Choosing the biaxial strain in its plane at which CdCoBr4 (single layer) attains a required mean nearest-neighbour distance

We want the biaxial strain in its plane at which CdCoBr4 (single layer) has a mean nearest-neighbour distance of 2.654 Å, within 0.001 Å. To find it, runs are made with SevenNet-0 in SevenNet. A run may be requested at -2, -1, 0, +1 and +2 %, but not at any other setting.

We begin at -1 %, which gives 2.643 Å. The value so far is too low. Since stretching a crystal usually moves its atoms apart, the next setting to try is +1 %, which gives 2.654 Å. The value lies inside the tolerance, so the search finishes with two runs.